Task: find the strain along [100] under uniaxial stress that gives In2AsP (P-4m2) a volume per atom of 28.28 Å³, within 0.01 Å³. The answer comes from MACE-MPA-0 calculations done in MACE. Runs can only be done at 0, +1, +2 and +3 %.

Starting at +3 %, the calculation gives 28.37 Å³. The current result is too high, and stretching a crystal usually gives it more volume. The search therefore continues with +2 %, which gives 28.28 Å³. This is within the tolerance. The search is complete.